### Ge (P4_32_12): the thickness of a hydrogen-capped film with (100) faces that gives a chosen electron affinity

The electron affinity of Ge (P4_32_12) should reach 3.864 eV within 0.006 eV. The thickness of a hydrogen-capped film with (100) faces is varied to find the point. Method: PBEsol, program: GPAW 26.7.0. The choice is limited to 5.9, 8.9, 11.9 and 14.8 Å. Runs at other settings are not possible.

Run 1, at 11.9 Å: 3.984 eV.

The value lies above the target. A second run at 14.8 Å should show the direction. It gives 3.990 eV.

The last step went the wrong way. The next run is at 8.9 Å, on the other side. It gives 3.958 eV.

Right direction, too short a step. Next: 5.9 Å. Result: 3.865 eV.

The value is within the tolerance. The target was 3.864 eV. Runs made: four runs.